**Search among films that contain tin for a crystal with the wanted electron affinity**

This search goes through 12 films that contain tin one at a time, calculating the electron affinity with PBE in Quantum ESPRESSO, until one reaches 4.401 eV within 0.090 eV.

For each candidate, the mean nearest-neighbour distance from previous calculations is listed below.

| candidate | crystal structure | film | mean nearest-neighbour distance (Å) |
|---|---|---|---|
| GeSnO4(100) | Pmn2_1 | 4.6 Å | 1.823 |
| HfSnO4(100) | Cmmm | 10.3 Å | 2.033 |
| SnPb4SeS4(100) | I4mm | 6.4 Å | 2.669 |
| ZnSn2O5(001) | Cmcm | 5.2 Å | 1.983 |
| TiSnO4(010) | Cmmm | 10.1 Å | 1.982 |
| SnGeSiC(11-20) | P3m1 | 3.7 Å | 2.003 |
| GeSn3C2(11-20) | P3m1 | 7.6 Å | 2.254 |
| Zr2NiPtSn2(11-20) | R3m | 4.4 Å | 2.552 |
| BaAg2SnS4(001) | I222 | 12.5 Å | 2.543 |
| Sn3Te2(010) | P2_1/m | 4.0 Å | 2.981 |
| SnP(11-20) | P-3m1 | 4.2 Å | 2.377 |
| SnS(010) | Pnma | 6.0 Å | 2.515 |

The choice is steered by earlier results for films that contain tin, in which mean nearest-neighbour distance and electron affinity mostly move in opposite directions, a larger mean nearest-neighbour distance going with a smaller electron affinity.

The calculation for BaAg2SnS4(001), the first candidate, gives 4.119 eV.

Below target, hence a candidate with a smaller mean nearest-neighbour distance: SnS(010), with 2.515 Å, giving 4.247 eV.

As the result is below the target, the next candidate should have a smaller mean nearest-neighbour distance. SnP(11-20), at 2.377 Å, comes out at 4.435 eV.

That matches the target of 4.401 eV. Search closed after three runs.